## Finding the strain along [11-20] under uniaxial stress that gives ZnHgS2 (P3m1) a set uniaxial stress

Target: a uniaxial stress of −2.06 GPa for ZnHgS2 (P3m1), within 0.20 GPa. Calculations with Stillinger-Weber in LAMMPS 22 Jul 2025 search over strain along [11-20] under uniaxial stress. Runs can be made at -3, -1.5, +1.5 and +3 % and at no other settings.

The first run, at +1.5 %, gives 1.27 GPa.

The value so far is too high. Since more stretching needs more tensile stress, the next run uses −1.5 %, which gives −1.23 GPa.

The last two runs, joined by a straight line, point to about −2.5 %. −3 % is the closest available and gives −2.11 GPa.

This is within tolerance of the target, −2.06 GPa, and the search ends after three runs.